## Search among crystals of space group I-4m2 for a set effective electron mass

The aim is to find, among 9 crystals of space group I-4m2, one with an effective electron mass of 0.18 mₑ to within 0.02 mₑ. Each candidate is calculated in turn with PBEsol in SIESTA.

For each candidate, the band gap is known from earlier calculations and is shown below.

```
candidate  band gap (eV)
KGaF4              5.052
AlGa2Sb2P          0.498
Al2Ga3As5          0.961
KAlF4              6.435
Hf2SiSnO8          3.481
KInF4              3.773
YScIn2N4           1.092
AlGa2Sb3           0.359
CdPb4Se5           0.676
```

For crystals of space group I-4m2, earlier results link a larger band gap to a larger effective electron mass in most cases. Candidates are picked with this in mind.

1. The calculation for Hf2SiSnO8, the first candidate, yields an effective electron mass of 0.55 mₑ.
2. This is too high, so the next candidate has a smaller band gap: AlGa2Sb2P, with 0.498 eV. It gives 0.18 mₑ.

This crystal falls within the tolerance and is therefore the match. The search took two runs.